A search over the share of N replaced by C for a target volume per atom of NbN (WC type)

The task is to find the share of N replaced by C that brings the volume per atom of NbN (WC type) to 11.65 Å³, within 0.04 Å³. Each run is a calculation with MACE-MPA-0 in MACE 0.3.16. Calculations are available only at the following settings: 0, 25, 50, 75 and 100 %.

The search starts at 25 %, which gives 11.08 Å³. The value is below the target. The direction to move is not yet known, so we try 75 %. The result is 11.57 Å³.

The value approached the target without reaching it. We therefore go on to 100 %, which yields 11.76 Å³. The target of 11.65 Å³ falls between the results of 75 % and 100 %, which are adjacent settings. Both miss the tolerance. We therefore report 75 % as the closest, with 11.57 Å³. A linear estimate gives about 86 % for the target.